This section determines the biaxial strain in the (0001) plane at which the volume per atom of GaGe2SbTe5 (P3m1) reaches 28.25 Å³, within 0.02 Å³, using rev-vdW-DF2 calculations in VASP. Calculations are available only at the settings -0.5, 0, +0.5 and +1 %.

At 0 %, the initial run gives 28.39 Å³. It is known that stretching a crystal usually gives it more volume. As the result so far is too high, the search moves to -0.5 %, where the value is 28.26 Å³. This satisfies the tolerance, which concludes the search.